## Selection of crystals of space group Pm by minimum direct gap

The question was which of 10 crystals of space group Pm had a minimum direct gap of 0.764 eV, within 0.060 eV. It was answered by MS2 calculations in GPAW 26.7.0, one candidate after another. The crystal structures had been relaxed with rev-vdW-DF2 before these calculations.

The table below gives the known mean atomic mass of each candidate.

| candidate | mean atomic mass (u) |
|---|---|
| Sn4TeSeS2 | 93.2 |
| Ge5Sn3TeSe7 | 87.5 |
| SiAs2TeO8 | 36.1 |
| WMo3Te4S4 | 92.5 |
| Ge4TeSe2S | 76.0 |
| Pb4TeSeS2 | 137.4 |
| WSiAs2O8 | 40.8 |
| Ge4TeSeS2 | 70.2 |
| MoSiAs2O8 | 33.5 |
| Pb4TeSe2S | 143.3 |

For crystals of space group Pm, earlier results indicated that the minimum direct gap is mostly smaller where the mean atomic mass is higher. This was used to pick candidates.

1. The first candidate was Pb4TeSeS2, with a minimum direct gap of 0.547 eV.
2. The value fell short of the target, so the search moved to a lower mean atomic mass, taking Sn4TeSeS2 (93.2 u). It gave 0.722 eV.

The value was within the tolerance, so this crystal was taken as the result of the search.